The aim is to find the biaxial strain in the (001) plane at which the shear modulus of BN (zinc blende) reaches 376.9 GPa within 0.8 GPa. Each run uses PBEsol in Quantum ESPRESSO. Only the settings -0.5, 0, +0.5 and +1 % are available for calculation.

The search starts at 0 %, which gives 388.2 GPa. The result is above the target. A second run at +0.5 % is needed to find the direction. It gives 382.9 GPa. Drawing a straight line through the last two runs gives about +1.07 %. At +1 %, the nearest available setting, the result is 377.4 GPa. This is within the tolerance. The search is complete.